Which strain along [010] under uniaxial stress brings the Fermi velocity of AgW3 (P2/m) to a set value

The task is to find the strain along [010] under uniaxial stress at which the Fermi velocity of AgW3 (P2/m) reaches 4.05 ×10⁵ m/s, within 0.02 ×10⁵ m/s. We answer it with r2SCAN calculations in VASP. All structures had been relaxed with PBE before the properties were calculated with a different method. Calculations are available only at -3, -2, -1 and 0 %, so the answer has to be chosen from among these settings.

A first calculation at -3 % yields 4.15 ×10⁵ m/s.

We started at one end of the available settings, and the value there is too high. Only the settings on the opposite side can help, so the next run uses -1 % and yields 3.91 ×10⁵ m/s.

Taking the last two runs as points on a straight line puts the target at roughly -2.2 %. Running at -2 %, as near to that as the settings allow, gives 4.04 ×10⁵ m/s.

This meets the target of 4.05 ×10⁵ m/s within the tolerance, which ends the search.